# Screening of point defects in crystals that contain niobium for a target maximum gap near the Fermi level

Which of 10 point defects in crystals that contain niobium has a maximum gap near the Fermi level of 3.48 eV within 0.10 eV? To answer this, candidates were calculated one after another using PBEsol as implemented in Quantum ESPRESSO. Each candidate's change in volume per atom is already known from earlier calculations, and the values are tabulated as follows.

| candidate | crystal structure | defect | change in volume (%) |
|---|---|---|---|
| TaNbO5 | Pm | 5% Cl | 0.74 |
| Ba3MgNb2O9 | P-3m1 | 16.7% Ti | -0.45 |
| K2TaNbO6 | P4/mmm | Mo-doped, cell of 40 atoms | -0.73 |
| K2NbSbO6 | P4/mmm | Hf-doped, cell of 40 atoms | 1.53 |
| LaNbSi2O8 | I-4m2 | Ga-doped, cell of 48 atoms | 1.00 |
| Ba4Nb2O9 | P6_3/m | La-doped, cell of 30 atoms | -3.90 |
| YNbO4 | C2/c | 12.5% N | 1.50 |
| NbPO5 | P4/nmm | Sn-doped, cell of 28 atoms | -0.09 |
| NbAu3Te4 | P-43m | Mg-doped, cell of 32 atoms | 1.36 |
| Li3NbO4 | I-43m | N-doped, cell of 32 atoms | 0.70 |

For point defects in crystals that contain niobium, earlier calculations indicate that the maximum gap near the Fermi level is mostly smaller where the change in volume per atom is larger. This relation informed the order in which candidates were examined. For TaNbO5 with 5% Cl, taken first, the result is 1.95 eV. The result is under the target, so we moved to Mo-doped K2TaNbO6, a crystal with a smaller change in volume per atom (-0.73 %). Its value is 1.39 eV. That Mo-doped K2TaNbO6 lies further from the target than expected shows that the change in volume per atom is not all that matters. Being below the target, this result points to a smaller change in volume per atom. La-doped Ba4Nb2O9, with -3.90 %, was therefore calculated next and gives 3.44 eV. This is the crystal sought, identified after three runs.